The question is which of 10 crystals that contain magnesium has a density of 3.299 g/cm³, within 0.200 g/cm³. I calculated the density for one candidate at a time, with PBE in the unnamed code. This table lists the known mean atomic mass of every candidate.

```
candidate  structure  mean atomic mass (u)
MgF2            Pa-3                 20.77
Mg3NiS4       I4/mmm                 32.48
Mg7Te          P-6m2                 37.22
MgTlF4        P6/mmm                 50.78
MgI2             R3m                 92.70
Mg2O           P-4m2                 21.54
MgB3          P6/mmm                 14.18
Mg2Si3         P-3m1                 26.57
Mg5NiTe6       P-3m1                 78.82
MgNiTe2        P-3m1                 84.55
```

The choice was guided by earlier results for crystals that contain magnesium. In those, a higher mean atomic mass mostly came with a higher density.

MgNiTe2 came first. Its density is 6.215 g/cm³.

The result is above the target. I moved to a crystal with a lower mean atomic mass, Mg3NiS4 with 32.48 u. It comes out at 3.229 g/cm³.

So this is the crystal that meets 3.299 g/cm³.